## Finding a suitable effective electron mass among crystals of three elements

Using PBE in GPAW 26.7.0, we calculate the effective electron mass of 11 crystals of three elements one at a time until one reaches 0.13 mₑ, within 0.01 mₑ. The crystal structures entering these calculations had been relaxed with LDA in a prior step. Each candidate's minimum direct gap is known from earlier calculations. These values are shown below.

| candidate | structure | minimum direct gap (eV) |
|---|---|---|
| GaAlSb2 | Cm | 0.42 |
| MgGeO3 | R-3 | 4.42 |
| Sr3P2O8 | R-3m | 6.12 |
| Sn4Se3S5 | R3m | 0.62 |
| ZrGeO4 | Cmmm | 1.51 |
| ScInN2 | Cm | 1.52 |
| CsPb2Br5 | I4/mcm | 3.21 |
| MgHgS2 | R3m | 0.93 |
| AlInS3 | P6_3/mmc | 1.31 |
| GaInN2 | P3m1 | 0.47 |
| ScInN2 | P3m1 | 1.63 |

Earlier results give a useful pointer here: among crystals of three elements, those with a larger minimum direct gap tend, in most cases, to have a larger effective electron mass as well.

1. A first calculation on MgGeO3 yields 0.35 mₑ.
2. Being above the target, this result leads us to ScInN2 (Cm), which has a smaller minimum direct gap of 1.52 eV. The calculation returns 0.25 mₑ.
3. Since the value is too high, we move to a crystal with a smaller minimum direct gap, namely GaInN2 at 0.47 eV. Its result is 0.07 mₑ.
4. Fitting a straight line to the last two results places the target at a minimum direct gap of about 0.82 eV. Among those left, MgHgS2 with 0.93 eV comes closest, and the calculation returns 0.13 mₑ.

The search thus ends with this crystal, which matches the target of 0.13 mₑ within the tolerance. In total it took four runs.